The thickness of a film with (001) faces is sought at which the net spin moment per atom of Fe (bcc) comes to 2.36 μB, to within 0.01 μB. Runs use PBE with GPAW. The entries for this crystal cover 4.2, 9.9, 15.6 and 21.2 Å and no other settings.

The first run, at 21.2 Å, gives 2.33 μB. Because the first run, at the end of the range, gave too low a value, all remaining candidates lie on one side. The next is 15.6 Å, with a result of 2.36 μB. This value is close enough to 2.36 μB, so no further runs are needed. Total: two runs.